The task is to find which of 8 films that contain zinc has an ionisation energy of 3.1 eV, within 0.1 eV. We calculate the ionisation energy one candidate at a time with vdW-DF-cx in SIESTA 5.4.2. A prior PBEsol relaxation fixes the structures used here.

Earlier calculations supply the band gap for every candidate. The table collects these values.

```json
[
  {"candidate": "Zn3Hg2SeS4(010)", "crystal structure": "Imm2", "film": "7.9 Å", "band gap (eV)": 1.218},
  {"candidate": "MgZn2CdS4(11-20)", "crystal structure": "R3m", "film": "9.8 Å", "band gap (eV)": 2.529},
  {"candidate": "Zn4CdSe5(100)", "crystal structure": "I-4m2", "film": "8.1 Å", "band gap (eV)": 1.962},
  {"candidate": "MgZnSe2(10-10)", "crystal structure": "P6_3mc", "film": "3.5 Å", "band gap (eV)": 2.864},
  {"candidate": "ZnGeN2(010)", "crystal structure": "Pna2_1", "film": "6.4 Å", "band gap (eV)": 1.718},
  {"candidate": "MgZnO2(010)", "crystal structure": "C2/m", "film": "4.5 Å", "band gap (eV)": 0.231},
  {"candidate": "MgZn3O4(010)", "crystal structure": "Cm", "film": "8.1 Å", "band gap (eV)": 1.881},
  {"candidate": "NaZnAs(100)", "crystal structure": "P4/nmm", "film": "4.1 Å", "band gap (eV)": 0.692}
]
```

The choice draws on earlier results for films that contain zinc: where the band gap is larger, the ionisation energy is mostly higher as well.

The search begins with MgZnSe2(10-10). Its ionisation energy comes out at 6.0 eV. The result exceeds the target. We move to a smaller band gap and take NaZnAs(100) (0.692 eV), which yields 3.1 eV. This crystal meets the target of 3.1 eV, so the search ends after two runs.